The aim is to find the pressure that gives MoSi2 (I4/mmm) a volume per atom of 12.64 Å³, to within 0.03 Å³. Runs with PBEsol in the unnamed code settle the question. Runs are available only at the following settings: 0, 3, 6 and 12 GPa.

Starting at 0 GPa, the calculation gives 13.27 Å³. Going to 3 GPa is the natural next step, because the value is too high and pressure lowers the volume per atom. The run at 3 GPa gives 13.09 Å³. Drawing a straight line through the last two results puts the target near 10.5 GPa. The closest setting on offer is 12 GPa, and it gives 12.63 Å³. That is within the tolerance of the target, so the search ends after three runs in total.